The search covers 11 crystals that contain titanium and looks for a Sommerfeld coefficient of 1.90 mJ/(K²·mol of atoms) within 0.10 mJ/(K²·mol of atoms). Each candidate is calculated in turn with PBEsol+DMFT in w2dynamics 1.1.5 on the bands of Quantum ESPRESSO 7.5. Crystal structures come from a prior relaxation with r2SCAN. The calculations assume a paramagnet at 600 K. The following maximum instantaneous d-shell moments come from earlier calculations on the candidates.

| candidate | structure | max. instantaneous moment of a d shell (μB) |
|---|---|---|
| Hf2TiC3 | I4/mmm | 1.47 |
| Hf2TiTaN2 | Amm2 | 1.50 |
| TiAl5 | R-3c | 1.70 |
| Ti2Pd | I4/mmm | 1.66 |
| TiAl3N4 | Pm-3m | 1.45 |
| TiAlWMo | P4mm | 1.75 |
| Ti6NO2 | P-31m | 1.58 |
| TiTa | WC type | 1.64 |
| TiNbC2 | R-3m | 1.65 |
| HfTiS2 | Imm2 | 1.58 |
| TiV3Co8 | P-4m2 | 2.08 |

Among crystals that contain titanium, earlier results show that a larger maximum instantaneous d-shell moment mostly goes with a larger Sommerfeld coefficient. This guides the choice of candidates.

Starting with TiAl3N4, the result is 0.56 mJ/(K²·mol of atoms).

Next, with a larger maximum instantaneous d-shell moment: Ti6NO2 (1.58 μB), giving 1.98 mJ/(K²·mol of atoms).

This crystal is the match, found after two runs.